At which thickness of a film with (110) faces does the work function of LiZn (CsCl type) reach 3.016 eV? A deviation of 0.020 eV is allowed. The runs use PBEsol in GPAW. The settings at which a calculation may be performed are restricted to 4.3, 8.6, 12.9 and 17.2 Å.

The search begins at 17.2 Å. There the value is 3.410 eV. An end setting was tried first, and the value was too high. The remaining settings all lie on one side of it. Next comes 8.6 Å, which gives 3.290 eV. The value moved toward the target. It did not reach it. A run at 4.3 Å, further in the same direction, gives 3.012 eV. The target is met within the tolerance. That ends the search after three runs.